Objective: an extinction coefficient at 589 nm of 1.566 ± 0.008 for SnS (Cmcm), reached by adjusting the strain along [010] under uniaxial stress. Method: r2SCAN+rVV10 (shifted to the HSEsol gap), run in VASP. Calculations are restricted to the settings -1.6, -0.8, 0, +0.8 and +1.6 %.

The initial calculation is made at 0 % and returns 1.444.

Too low. With one point the trend is unknown, so -1.6 % is tried next, giving 1.561.

This is within tolerance of the target, and the search ends.